We determine, with PBEsol in the unnamed plane-wave code, the shear strain ε_xz at which PtS (P4_2/mmc) attains an energy above the undeformed crystal of 1.2 meV/atom to within 0.1 meV/atom. The accessible settings are restricted to +0.33, +0.67, +1, +1.33, +1.67 and +2 %.

A first calculation at +1.67 % yields 1.8 meV/atom. With the value too high, the next step follows from physics: the energy rises as the crystal is deformed further. Hence +1 %, giving 0.7 meV/atom. Since the results at +1 % and +1.67 % enclose the target, we calculate at +1.33 % and obtain 1.2 meV/atom. This is within tolerance of the target, and no further runs are needed.